The task is to find the biaxial strain in the (001) plane that brings the birefringence of ZrTiPb2O6 (I4mm) to -0.076, within 0.003. Each run is a calculation with PBEsol in VASP. Only the settings -1.5, -0.75, 0, +0.75 and +1.5 % are available for the calculations.

A first calculation at +0.75 % yields -0.047.

We are above the target. To find the direction, we make a second run at −0.75 %. It yields -0.074. The tolerance is met. The search took two runs.